### Selecting from single layers by ionisation energy

Which of 11 single layers has an ionisation energy of 5.44 eV, within 0.10 eV? We calculate the ionisation energy one candidate at a time with r2SCAN in VASP. From earlier calculations, the candidates have the following band gaps:

```
candidate	band gap (eV)
Sb2AsPSe8	0.75
InF	2.13
ZnBr2	4.07
ZnSiCl6	4.41
Nb2WSe6	0.20
BiClO	3.19
HfPtS4	1.16
Al2In2SeS3	2.57
Pt2SnTe2Se2S2	1.50
ZnI2	2.46
ZrHfTeSe2S	0.40
```

Guided by earlier results, in which single layers with a larger band gap mostly show a higher ionisation energy, the search proceeds accordingly.

First, Al2In2SeS3 is calculated: 6.46 eV. Too high. A smaller band gap is needed, so HfPtS4 (band gap 1.16 eV) is calculated, giving 6.41 eV. The result exceeds the target. Next is ZrHfTeSe2S, with a smaller band gap of 0.40 eV, which yields 5.33 eV. A linear estimate places the target near a band gap of 0.48 eV. The closest remaining candidate, Sb2AsPSe8 at 0.75 eV, yields 5.48 eV. With this result, the crystal matching 5.44 eV is found.